# Setting the density of Ta2NbMoC4 (C2/m) by biaxial strain in the (100) plane

The task is to determine the biaxial strain in the (100) plane that brings the density of Ta2NbMoC4 (C2/m) to 11.35 g/cm³ within 0.02 g/cm³. All runs use PBEsol in GPAW. The set of permitted settings is -1.5, -0.75, 0, +0.75 and +1.5 %. Runs outside this set are not possible.

Run 1 at 0 %: 11.54 g/cm³. The current value is too high. Since stretching a crystal usually lowers its density, the next run uses +0.75 %. It gives 11.44 g/cm³. The last two runs, joined by a straight line, give an estimate of about +1.43 %. The next run is at +1.5 %, the nearest setting available, and gives 11.34 g/cm³. The target of 11.35 g/cm³ is met within tolerance, and the search stops here.